### Finding the pressure that gives GaIn3Se3S (P3m1) its target mean nearest-neighbour distance

This search fixes the pressure for which GaIn3Se3S (P3m1) reaches a mean nearest-neighbour distance of 2.56 Å, give or take 0.01 Å. Calculations: PBE+D3(BJ), VASP. The only settings we can calculate are 0, 2, 4 and 8 GPa.

Starting point 0 GPa. Result: 2.58 Å. We know that pressure usually brings the atoms closer together. With the value too high, the next setting is 2 GPa, and it returns 2.56 Å. This meets the target of 2.56 Å, so no further runs are needed.